### In search of the right share of Ti replaced by Sn: the bulk modulus of BaSr2Ti3O9 (P-3m1)

The aim here is to find the share of Ti replaced by Sn at which BaSr2Ti3O9 (P-3m1) attains a bulk modulus of 154.96 GPa, to within 0.60 GPa. The answer comes from calculations with rigid-ion Morse, run in LAMMPS. Calculations are available only at the following settings: 0, 33.3, 66.7 and 100 %.

At 66.7 %, the starting point, the calculation returns 158.26 GPa.

Because the value is above the target and its trend is not yet known, the next run is placed at 100 %. It gives 154.58 GPa. The result falls within the tolerance, which concludes the search.